For WS2 (R3m), the aim is to find the strain along [0001] under uniaxial stress at which the density comes to 7.970 g/cm³, within 0.010 g/cm³, using PBE+D3(BJ) calculations in VASP 6.6.1. Only the settings -1, 0, +1 and +2 % were available for the runs.

The first run, at 0 %, gives 7.904 g/cm³. It is known that stretching a crystal usually lowers its density. With the present value too low, the next run therefore uses -1 %, which yields 7.975 g/cm³. This is within the tolerance, so the search ends here.